Among 12 crystals of space group C222, we want one whose Debye temperature comes to 668.57 K, within 20.00 K. The calculations use MACE-MPA-0 in MACE, one candidate at a time. We already have the mean atomic mass for all candidates, as listed here:

```
candidate	mean atomic mass (u)
ScNb2AlO8	32.1
ZrV2Si6	40.2
CoAuSn8	120.6
TaNbCr2O8	42.2
Ti2VSi4Ge2	44.9
CoCuSn8	107.2
In4AuPdSb4	125.0
CoAgSn8	111.6
V2Zn3Al3	47.4
Al8CuPtIr2	71.6
Al8Cu3Ag	42.9
Hf2TiRuO8	52.8
```

Earlier results tell us something useful about crystals of space group C222: when the mean atomic mass is higher, the Debye temperature is mostly lower. This guides which candidate we pick.

For CoAgSn8, the first one we try, the Debye temperature is 163.60 K.

The value is below the target. We move to a lower mean atomic mass and pick ZrV2Si6, with 40.2 u, which gives 679.02 K.

So this is the crystal we were looking for, and the search stops here after two runs.